# Finding the biaxial strain in its plane that sets the ionisation energy of GeS (single layer)

Which biaxial strain in its plane gives GeS (single layer) an ionisation energy of 5.88 eV, within 0.01 eV? Runs with PBE0@PBE in GPAW are used to find it. Geometries were taken from an r2SCAN relaxation done beforehand. Runs are available only at -2.4, -1.2, 0, +1.2 and +2.4 %.

The search starts at 0 %. The result is 5.90 eV. The value exceeds the target. With only one run the direction is unclear. At -1.2 %, the second run gives 5.88 eV. The search finished after two runs. The last result is within the tolerance.